This entry seeks a crystal with an effective electron mass of 0.81 mₑ, within 0.03 mₑ, among 12 crystals that contain magnesium. Each candidate is calculated in turn with revPBE, using GPAW. The calculations start from structures relaxed beforehand with PBEsol. The table below lists the minimum direct gap for each candidate, taken from earlier calculations.

```
candidate	structure	minimum direct gap (eV)
Mg2HgTe3	I-4m2	1.16
Mg3Cd3Te5Se	Cm	1.32
Mg2Cd4Te5Se	Pmm2	1.25
MgZn2S3	I-4m2	2.65
MgZn2HgS4	P3m1	1.22
K2MgHfO4	C2/m	3.96
Mg3Te2Se	P-3m1	1.58
MgZn2CdS4	P3m1	1.83
Mg2ZrHfO6	P4/mmm	1.22
MgZn2Se3	P3m1	1.68
LaMg2TaO6	R-3	4.47
Mg3Hf2O7	Cmc2_1	4.72
```

In earlier results for crystals that contain magnesium, those with a larger minimum direct gap have mostly shown a larger effective electron mass. The search makes use of this.

1. Starting with Mg3Te2Se, one obtains 0.24 mₑ.
2. With the result below the target, K2MgHfO4 follows, having a minimum direct gap of 3.96 eV, which is larger. Its result is 0.79 mₑ.

The result falls within the tolerance of the target, so this is the crystal being sought.